The target was a band gap of 1.26 eV, within 0.10 eV, among 9 films that contain cadmium. Each candidate was calculated separately with PBEsol in VASP.

Earlier calculations had already given the mean nearest-neighbour distance of every candidate. These values were as follows.

```
candidate	crystal structure	film	mean nearest-neighbour distance (Å)
ZnCdTe2(110)	I-42d	6.7 Å	2.6309
MgCdAg6(100)	–	8 Å, Cd at the surface	2.8533
CaCdS2O8(010)	Amm2	3.5 Å	1.6270
CdSiCS(11-20)	P3m1	5.0 Å	2.0140
CaCd2C3N6(010)	C2/m	5.3 Å	1.4795
CdTe(10-10)	wurtzite	11.9 Å	2.7679
MgCd2Te2Se(11-20)	P3m1	6.7 Å	2.6622
In4CdP4Se(11-20)	R3m	8.4 Å	2.5182
Al2CdPd(111)	–	7 Å, Al at the surface	2.8601
```

Earlier results for films that contain cadmium had shown that those with a larger mean nearest-neighbour distance mostly had a smaller band gap. This guided the choice of candidates.

First, MgCd2Te2Se(11-20) was calculated, giving 1.80 eV.

The value lay above the target. Al2CdPd(111), with a larger mean nearest-neighbour distance of 2.8601 Å, was calculated next and gave 0.00 eV.

From the last two results, a straight line gave a mean nearest-neighbour distance of roughly 2.7216 Å for the target. CdTe(10-10), with 2.7679 Å, was nearest among those left and gave 1.24 eV.

This crystal met the tolerance, and the search stopped after three runs.